Choosing the pressure that gives In2Ge2O7 (Fd-3m) a wanted mean nearest-neighbour distance

We look for the pressure at which In2Ge2O7 (Fd-3m) has a mean nearest-neighbour distance of 1.933 Å. A deviation of up to 0.001 Å is accepted. The calculations use PET-MAD-S 1.6 in UPET. Calculations are available only at 0, 1.5, 3 and 4.5 GPa.

A first calculation at 0 GPa yields 1.945 Å. At this point the value is too high. The relevant fact is that pressure usually brings the atoms closer together. This points to 3 GPa as the next setting. The run gives 1.937 Å. Drawing a straight line through the last two results gives about 4.5 GPa for the target. The nearest setting available is 4.5 GPa. It yields 1.933 Å. This is within the tolerance of the target. The search stops here.